Which of the crystals that contain scandium has the wanted band gap?

The task is to find, among 9 crystals that contain scandium, a crystal whose band gap is 0.654 eV, to within 0.100 eV. Each candidate is calculated in turn with PBEsol in Quantum ESPRESSO. These calculations start from structures that had been relaxed with PBE, not with the method used for the values themselves. Each candidate's mean atomic mass is known in advance. The values are as follows.

```json
[
  {"candidate": "Sc5InN6", "structure": "C2/m", "mean atomic mass (u)": 35.30},
  {"candidate": "Ba2ScNbO6", "structure": "Amm2", "mean atomic mass (u)": 50.85},
  {"candidate": "ScTaIr6B", "structure": "F-43m", "mean atomic mass (u)": 154.45},
  {"candidate": "ScRu3C", "structure": "Pm-3m", "mean atomic mass (u)": 72.04},
  {"candidate": "ScHfN2", "structure": "P4/nmm", "mean atomic mass (u)": 62.87},
  {"candidate": "Sc2GaN3", "structure": "Immm", "mean atomic mass (u)": 33.61},
  {"candidate": "Sc2Zn4CoPb4", "structure": "Pmm2", "mean atomic mass (u)": 112.65},
  {"candidate": "ScAlGa2O6", "structure": "R3", "mean atomic mass (u)": 30.74},
  {"candidate": "Ba2ScNbO6", "structure": "Fm-3m", "mean atomic mass (u)": 50.85}
]
```

In earlier results for crystals that contain scandium, the mean atomic mass and the band gap have mostly moved in opposite directions, so that a higher mean atomic mass usually means a smaller band gap. We follow this pattern when choosing the next candidate. First we calculate Sc2GaN3 and obtain 0.808 eV. This is above the target. A higher mean atomic mass should help. Sc5InN6 has a mean atomic mass of 35.30 u, and its result is 0.614 eV. With this result the search ends: this crystal is the one that was looked for.